Calculations with PBE in VASP 6.6.1 were used to find the thickness of a film with (10-10) faces at which AlAs (wurtzite) attains a band gap of 1.566 eV, within 0.020 eV. Results can be obtained at 3.5, 7, 10.5 and 14 Å, and at no other settings.

The calculation at 14 Å, the first of the series, gave 1.484 eV.
With the first run placed at the end of the range and its value found to be too low, the settings on one side were excluded. The calculation at 10.5 Å followed and gave 1.562 eV.
The search was concluded at 10.5 Å, where 1.562 eV meets the target, after two runs.